This search looks through 14 crystals that contain sulfur for a minimum direct gap of 0.4 eV, within 0.1 eV. I ran G0W0@PBE calculations in VASP 6.6.1 for one candidate after another. The crystal structures were relaxed beforehand with PBEsol. Known mean atomic mass of the candidates:

```
candidate     structure  mean atomic mass (u)
MgCdS2            P-4m2                 50.21
RbLiS          P6_3/mmc                 41.49
OsSnS            Pmn2_1                113.67
HfSnS4           P2_1/m                 70.91
SrS           rock salt                 59.84
Pb2TeS             P3m1                143.51
SnS            wurtzite                 75.38
SiGeS4              I-4                 38.16
MgZn3Se2S2         P3m1                 55.31
KLiS2              P3m1                 27.54
Mg3HgSeS3          P3m1                 56.08
BeS         zinc blende                 20.54
Na4SeS           P4/mmm                 33.83
Mg2SeS           P4/mmm                 39.91
```

To choose among the candidates, I rely on earlier results for crystals that contain sulfur, which show that those with a higher mean atomic mass mostly have a smaller minimum direct gap. I started with SnS and obtained 0.9 eV. To bring the value down, I picked OsSnS, with a higher mean atomic mass (113.67 u), and got 1.3 eV. Contrary to the rule of thumb, OsSnS lies further from the target. The mean atomic mass is evidently not all that counts, and I went on with further candidates. Since the value exceeds the target, I took Pb2TeS, whose mean atomic mass is higher at 143.51 u. The result was 0.4 eV. This crystal is the one I was looking for.